Screening crystals of space group I4/mmm that contain gallium for a target maximum zone-centre phonon frequency without LO shift

Which of 10 crystals of space group I4/mmm that contain gallium has a maximum zone-centre phonon frequency without LO shift of 206.7 cm⁻¹, within 10.0 cm⁻¹? The maximum zone-centre phonon frequency without LO shift is calculated with MACE-MPA-0 in MACE, one candidate at a time.

Earlier calculations give the following bulk moduli for the candidates.

| candidate | bulk modulus (GPa) |
|---|---|
| CaMn2Ga2 | 62 |
| Sr3Ga2O6 | 111 |
| Al4Ga | 77 |
| GaPb2 | 41 |
| Ga2InC2 | 115 |
| YGaIn2N4 | 160 |
| Sc2Ga4FeGe2 | 88 |
| Ti2GaCu | 109 |
| Sc2GaInN4 | 184 |
| YSc2GaN4 | 176 |

The bulk modulus serves as a guide here, since earlier results for crystals of space group I4/mmm that contain gallium show that a higher bulk modulus mostly comes with a higher maximum zone-centre phonon frequency without LO shift.

1. Starting with Ti2GaCu, the maximum zone-centre phonon frequency without LO shift comes out at 259.3 cm⁻¹.
2. The value exceeds the target, so the next candidate has a lower bulk modulus. Sc2Ga4FeGe2, at 88 GPa, gives 274.2 cm⁻¹.
3. Against the rule of thumb, the value for Sc2Ga4FeGe2 is further from the target. The bulk modulus is clearly not the whole story. Since that is too high, CaMn2Ga2, with a lower bulk modulus of 62 GPa, is next. Result: 209.9 cm⁻¹.

This crystal is the one sought, and the search ends here.